## Search of point defects in crystals that contain titanium by substitution energy

Task: among 9 point defects in crystals that contain titanium, find one with a substitution energy of 0.5 eV, within 0.1 eV. Each candidate is calculated in turn with PBEsol in GPAW.

Earlier calculations give the distance to the site's neighbours of each candidate. The table lists them.

| candidate | crystal structure | defect | mean distance to neighbours (Å) |
|---|---|---|---|
| KLaTi2O6 | P4/mmm | Cl-doped, cell of 40 atoms | 2.31 |
| TiSb2 | I4/mcm | As-doped, cell of 24 atoms | 2.80 |
| Ti4Pt4SiGe3 | Amm2 | Zr-doped, cell of 24 atoms | 2.61 |
| TiSi2O6 | C2 | V-doped, cell of 36 atoms | 1.78 |
| TiN | rock salt | S-doped, cell of 32 atoms | 2.31 |
| Ti3Al | P6_3/mmc | Si-doped, cell of 24 atoms | 2.79 |
| TiNbSi4 | F222 | Zr-doped, cell of 36 atoms | 2.72 |
| Ti3Cu | Cu3Au type | W-doped, cell of 32 atoms | 2.75 |
| HfTi3Si8 | Amm2 | As-doped, cell of 36 atoms | 2.54 |

Earlier results for point defects in crystals that contain titanium help here. In these, the substitution energy is mostly lower when the distance to the site's neighbours is larger. We begin with Si-doped Ti3Al and get -0.9 eV. This is too low, so we need a smaller distance to the site's neighbours. As-doped HfTi3Si8 has 2.54 Å. Its result is 0.7 eV. Linear estimate for the distance to the site's neighbours: about 2.57 Å. Nearest remaining candidate: Zr-doped Ti4Pt4SiGe3, with 2.61 Å. Result: -0.2 eV. Answer: none. After three runs, the wanted distance to the site's neighbours should fall between 2.54 Å and 2.61 Å. None of the remaining candidates has a distance to the site's neighbours in that interval. The nearest result was As-doped HfTi3Si8's, at 0.7 eV.